**Finding the pressure that gives HfTiO4 (Pmn2_1) the wanted lattice parameter c**

To find the pressure that brings the lattice parameter c of HfTiO4 (Pmn2_1) to 4.6673 Å, within a tolerance of 0.0020 Å, a sequence of PET-MAD-S 1.6 calculations was run with UPET. It should be kept in mind that the available settings are limited to 0, 2, 4 and 6 GPa.

The first run, at 0 GPa, gives 4.7003 Å. The result so far was too high, and since pressure usually shortens the lattice parameters, the next run used 2 GPa, which gave 4.6837 Å. On a linear estimate the target lies at about 4.0 GPa, and at 4 GPa, the nearest setting available, one obtains 4.6681 Å. This meets the target: at 4 GPa the result is 4.6681 Å, reached after three runs.